Calculations with PBE+D3(BJ) in GPAW are used to determine the strain along [1-100] under uniaxial stress at which Ga3InSe2S2 (P3m1) attains a minimum direct gap of 0.81 eV, to within 0.02 eV. The search is confined to the settings -1.5, 0, +1.5 and +3 %, since these are the only ones at which a run can be made.

A first calculation at 0 % yields 0.94 eV.

Being too high, this calls for a change of setting, but its direction cannot be told from one run. A second run at +1.5 % gives 0.82 eV.

That is close enough to 0.81 eV, so no further run is needed.